Using r2SCAN in the unnamed code, I looked for the biaxial strain in the (001) plane at which the density of Ni6Pt2Si7Ge (Pm) equals 8.30 g/cm³ to within 0.01 g/cm³. The settings available to me were limited to -3, -2, -1 and 0 %.

I started at 0 % and got 8.14 g/cm³. So far the value was too low. It is well established that stretching a crystal usually lowers its density, so the next setting to try was -1 %, and it gave 8.22 g/cm³. The linear estimate from the last two runs is about -2.0 %. The nearest setting I can use is -2 %, which gives 8.30 g/cm³. This is within the tolerance, so the search is over.